The task was to find which of 9 crystals that contain gallium has a formation energy of −0.43 eV/atom, within 0.01 eV/atom. The formation energy was calculated for one candidate at a time with PBEsol+D3 in SIESTA 5.4.2. The mean atomic mass was known for each candidate in advance:

| candidate | structure | mean atomic mass (u) |
|---|---|---|
| Ga6Sb2AsP3 | P1 | 69.1 |
| GaInSbP | I-4m2 | 84.3 |
| Ga6Sb2As3P | Pmm2 | 76.5 |
| Ga2TeSe | P-6m2 | 86.5 |
| GaIn3Sb2As2 | P-4m2 | 100.9 |
| MgGaInSe4 | R3m | 75.0 |
| GaAg2BTe4 | I-4 | 100.8 |
| Ga4As3P | P-43m | 66.8 |
| GaInSbP | Ima2 | 84.3 |

For crystals that contain gallium, earlier results indicated that the formation energy was mostly higher where the mean atomic mass was higher. The search made use of this.

A first calculation for MgGaInSe4 returned −0.69 eV/atom.

With the result too low, the search moved to a higher mean atomic mass: Ga2TeSe (86.5 u), which gave −0.43 eV/atom.

The result met the target of −0.43 eV/atom within the tolerance, so this was the crystal being sought.